### Crystals that contain ruthenium screened for a target formation energy

Which of 13 crystals that contain ruthenium has a formation energy of -1.590 eV/atom, to within 0.050 eV/atom? Candidates are calculated one after another with PBE in Quantum ESPRESSO 7.5.

Each candidate is listed below with its previously known mean atomic mass.

```
candidate          mean atomic mass (u)
CoNiRu2 (Pmmm)                     79.9
Co2PtRuSi4 (R-3m)                  65.8
CaRu2PbO6 (I-42m)                  54.5
RhRu3 (Cmcm)                      101.5
Ti4Ru2CN (P-3m1)                   52.5
PtRu2 (Immm)                      132.4
BaRu2PbO6 (I-42m)                  64.3
Al3Cu3Ru2 (P-6m2)                  59.2
Ta3NbRu4 (I4/mmm)                 130.0
TiRu2BiO6 (R3)                     55.5
Ni2Ru3Si10 (Immm)                  46.8
MgRuO3 (R-3)                       34.7
ZrHfRu2 (Heusler)                 118.0
```

Earlier results for crystals that contain ruthenium show that those with a higher mean atomic mass mostly have a higher formation energy. This trend guides the choice of the next candidate.

For the first candidate, ZrHfRu2, the calculation yields -0.718 eV/atom.

With the value too high, Co2PtRuSi4 is chosen next for its lower mean atomic mass of 65.8 u. The calculation returns -0.326 eV/atom.

With Co2PtRuSi4, the value departs from the target rather than approaching it, so the mean atomic mass cannot be the sole guide. The search is continued. With the value too high, MgRuO3 is chosen next for its lower mean atomic mass of 34.7 u. The calculation returns -1.592 eV/atom.

This crystal therefore meets the target of -1.590 eV/atom within the tolerance and is the one sought.